A reflectance at 589 nm of 14.69 %, within 0.70 %, is the target for a search among 8 crystals that contain beryllium. Each candidate is calculated in turn with HSE06 in VASP 6.6.1.

Earlier calculations give the band gap of every candidate, as listed in the following table.

| candidate | structure | band gap (eV) |
|---|---|---|
| MgBe3Ge4P8 | C2 | 1.76 |
| Mg3BeGe4P8 | C2 | 1.84 |
| BeGeP2 | I-42d | 1.64 |
| Be4SO3 | Imma | 5.53 |
| MgBeGe2P4 | I-4 | 1.97 |
| BeO | P4_2/mnm | 9.20 |
| BeS | P4_2/mnm | 4.28 |
| Be8S7O | Imm2 | 3.78 |

For crystals that contain beryllium, earlier results indicate that the reflectance at 589 nm is mostly lower where the band gap is larger. Candidates are chosen accordingly.

The first candidate is Be4SO3, with a calculated reflectance at 589 nm of 9.00 %. As the last value lies below the target, Be8S7O, with a smaller band gap of 3.78 eV, follows. It yields 14.24 %. The crystal sought is thereby found, and no further candidates are examined.